The task is to find, among 12 crystals of space group Fm-3m that contain oxygen, one with an elastic constant C44 of 41 GPa to within 4 GPa. I run rigid-ion Morse in LAMMPS for one candidate after another.

The volume per atom of each candidate is known from earlier calculations and is listed below.

```
candidate	volume per atom (Å³)
BaCaSn2O6	13.5
Ba6GeO8	20.2
Sr6GeO8	17.0
Ba2ZrTiO6	13.7
SrCaSn2O6	13.2
Ba2TiSiO6	12.1
SrMgTi2O6	11.6
Ca6GeO8	13.9
Sr6SnO8	17.6
SrCaTi2O6	11.7
Ba2ZrSnO6	14.4
BaSrTi2O6	12.5
```

For crystals of space group Fm-3m that contain oxygen, earlier results link a larger volume per atom to a lower value of elastic constant C44 in most cases. I pick candidates with this in mind. My first run is for BaSrTi2O6, and the result is 128 GPa. The result is above the target. Next is Sr6SnO8, with a larger volume per atom of 17.6 Å³, which gives 35 GPa. The straight line through the last two results crosses the target at a volume per atom near 17.3 Å³. The nearest candidate still open is Sr6GeO8, with 17.0 Å³, and its result is 39 GPa. This is the crystal I was looking for, so the search ends here.